## Search over biaxial strain in the (001) plane for the mean nearest-neighbour distance of Ga4Sb3As (Cm)

Sought: the biaxial strain in the (001) plane that gives Ga4Sb3As (Cm) a mean nearest-neighbour distance of 2.6318 Å ± 0.0020 Å. Method: BLYP+D3. Program: SIESTA. Calculations are available only at -1, 0, +1 and +2 %.

At −1 %, the calculation yields 2.6121 Å.

It is known that stretching a crystal usually moves its atoms apart. As the value so far is too low, the search continued with +1 %. The result was 2.6330 Å.

This meets the target within the tolerance. No further runs were made.